## Finding the biaxial strain in the (0001) plane that gives ScInPN (P3m1) the wanted volume per atom

At what biaxial strain in the (0001) plane does the volume per atom of ScInPN (P3m1) come to 20.018 Å³, within 0.030 Å³? This is settled by calculations with VASP 6.6.1 using PBE. Because runs can be performed only at 0, +0.75, +1.5 and +2.25 %, the discussion that follows is confined to these settings.

The first run, at 0 %, gives 19.846 Å³.

The result so far was too low, and since stretching a crystal usually gives it more volume, the next run used +0.75 %, which gave 20.019 Å³.

This value is within the tolerance of the target, so no further runs were needed, and the search was complete after two runs.

An interpolation between the runs places the exact value of 20.018 Å³ at about +0.746 %.